Search among single layers for a target electron affinity

Here, 11 single layers are candidates, and the task is to find one whose electron affinity is 4.455 eV, within 0.040 eV. Electron affinity is calculated for each in turn with PBE in the unnamed code.

For the candidates, earlier calculations provide the band gap listed here.

```
candidate      band gap (eV)
GaTe                   1.431
As2S3                  1.020
As2Te3                 0.577
MgSbSe3                1.117
Zr2TiSe6               0.160
Bi2Sb2Te3S3            0.675
Sc2Sb2Te3SeS2          0.734
Bi2S3                  1.385
ZrSeS                  0.577
InCl3                  3.740
As2Se3                 0.675
```

Among single layers, a larger band gap has mostly gone with a smaller electron affinity in earlier results. The search uses this as a guide.

Starting with ZrSeS, the electron affinity comes out as 5.289 eV. Since the result is too high, GaTe is chosen for its larger band gap (1.431 eV). It gives 3.860 eV. Drawing a straight line through the last two results points to a band gap of about 1.075 eV. MgSbSe3, with 1.117 eV, is nearest among those left and gives 4.890 eV. A straight line through the last two results puts the target at a band gap of about 1.250 eV. Of those left, Bi2S3 comes nearest (1.385 eV), and it gives 4.483 eV. That value lies within the tolerance, and the search among crystals ends here after four runs.